Finding a crystal with a target maximum zone-centre phonon frequency without LO shift among crystals that contain hafnium

Which of 12 crystals that contain hafnium has a maximum zone-centre phonon frequency without LO shift of 343 cm⁻¹, within 20 cm⁻¹? To answer this, we run SevenNet-l3i5+D3(BJ) calculations in SevenNet 0.13.0, one candidate at a time. From earlier calculations, I already know the mean nearest-neighbour distance of every candidate:

| candidate | mean nearest-neighbour distance (Å) |
|---|---|
| Sc2HfGeO7 (Cmc2_1) | 1.9465 |
| Hf3PtS8 (P2/m) | 2.4861 |
| MgSc2HfO6 (Imm2) | 2.0092 |
| Li2HfN2 (P-3m1) | 2.0828 |
| Sr2HfTiO6 (Pmm2) | 2.1011 |
| Ba3HfTi2O9 (Amm2) | 2.1114 |
| Hf4SeS7 (P3m1) | 2.5409 |
| ZrHf3O8 (P1) | 2.0816 |
| BaNaHfNbO6 (F-43m) | 2.1970 |
| HfSeS (P2_1/m) | 2.5671 |
| HfTiPb2O6 (P4/mmm) | 2.1515 |
| Hf2NiPtGe2 (P-4m2) | 2.5455 |

Earlier results show a trend for crystals that contain hafnium. When their mean nearest-neighbour distance is larger, their maximum zone-centre phonon frequency without LO shift is mostly lower, so I let this guide the choice.

We start with Hf2NiPtGe2, whose maximum zone-centre phonon frequency without LO shift comes out at 245 cm⁻¹. With the result below the target, we turn to a smaller mean nearest-neighbour distance. The candidate Hf3PtS8 has a mean nearest-neighbour distance of 2.4861 Å and gives 340 cm⁻¹. The result falls within the tolerance, so this is the crystal the search is after.